Worked example: choosing from crystals that contain aluminium by minimum direct gap

Here we search 12 crystals that contain aluminium for a minimum direct gap of 5.11 eV, allowing 0.20 eV either way. Every calculation is a PBEsol0 run in VASP, made for one candidate before moving on. It should be borne in mind that the atomic positions and cell shapes come from a prior relaxation with PBE.

The mean atomic mass of each candidate is already known and is given in the table below.

```
candidate     structure  mean atomic mass (u)
ScAlN2             C2/m                  25.0
AlGaBAs3           P3m1                  55.4
YScAl2O6          P-3m1                  28.4
AlIn2Cu3O6         C2/m                  45.3
YScAlN3            I4mm                  33.8
Al2CdTe4            I-4                  96.7
AlCuO2             R-3m                  30.6
Sc2AlN3           I-4m2                  26.5
AlN            wurtzite                  20.5
Sc2AlBiO6            R3                  42.2
Al4In2Sb4AsP       P3m1                  77.5
Al2Ga4As3P3        P3m1                  54.2
```

In earlier results for crystals that contain aluminium, those with a higher mean atomic mass have mostly had a smaller minimum direct gap, so we choose candidates with this in mind. For the first candidate, AlIn2Cu3O6, we obtain a minimum direct gap of 3.36 eV. That is too low, so we turn to a crystal with a lower mean atomic mass: ScAlN2, whose mean atomic mass is 25.0 u. It gives 4.15 eV. To bring the value up, we move to AlN, whose mean atomic mass of 20.5 u is lower. Its result is 6.09 eV. Taking the results so far together with the rule that has guided the search, the crystal we are looking for should have a mean atomic mass between 20.5 u and 25.0 u. None of the candidates not yet tried falls within that range, so the search ends here. The closest result was that of ScAlN2, at 4.15 eV.